The target is a density of 4.87 g/cm³ for Al2InN3 (Cmc2_1), to within 0.01 g/cm³. Runs with PET-OMat-S in UPET 0.3.1 at different values of the biaxial strain in the (001) plane are used to locate it. The calculations are restricted to the following settings: -2, -1, 0, +1 and +2 %.

At 0 %, the starting point, the result is 4.80 g/cm³.

With the value too low, the choice of the next setting follows from the fact that stretching a crystal usually lowers its density. Accordingly, -1 % is tried next, and it yields 4.87 g/cm³. This is within the tolerance, and the search ends with two runs in total.